The target is a maximum zone-centre phonon frequency without LO shift of 757.3 cm⁻¹ for ZrSiC2 (R3m), with a tolerance of 2.0 cm⁻¹. The strain along [0001] under uniaxial stress is varied between runs, each calculated with r2SCAN in the unnamed plane-wave code. At settings other than 0, +0.75, +1.5 and +2.25 %, no runs could be done.

The calculation at 0 % serves as a starting point and gives 776.8 cm⁻¹. The first run was made at one end of the available range of settings, and its value was too high. Only settings on one side therefore remain, and the next run, at +0.75 %, gives 766.6 cm⁻¹. A linear estimate from the last two results places the target near +1.43 %. The run is made at +1.5 %, the closest available setting, and yields 756.1 cm⁻¹. Since this value satisfies the tolerance, the search terminates after three runs.

All runs of this section are collected in the following table in chronological order.

\begin{tabular}{lr}
\hline
strain (\%) & max. phonon at Γ, no LO shift (cm⁻¹) \\
\hline
0 & 776.8 \\
0.75 & 766.6 \\
1.5 & 756.1 \\
\hline
\end{tabular}